Finding the strain along [0001] under uniaxial stress at which HfNbSi2C4 (P3m1) has the desired mean nearest-neighbour distance

At what strain along [0001] under uniaxial stress does the mean nearest-neighbour distance of HfNbSi2C4 (P3m1) reach 1.951 Å, within 0.001 Å? This is determined by calculations with PBEsol in VASP. Calculations are possible at -1.5, -0.75, 0, +0.75 and +1.5 % and at no other settings.

Starting at -1.5 %, the result is 1.944 Å. The value obtained is too low. Physically, stretching a crystal usually moves its atoms apart. The search accordingly proceeds to -0.75 %, with a result of 1.948 Å. By a linear estimate from the last two runs, the target lies near -0.19 %. The closest available setting, 0 %, gives 1.951 Å. The target is 1.951 Å, and this result falls within the tolerance. The search ends after three runs.

The runs described above are tabulated here in chronological order.

| strain (%) | mean nearest-neighbour distance (Å) |
|---|---|
| -1.5 | 1.944 |
| -0.75 | 1.948 |
| 0 | 1.951 |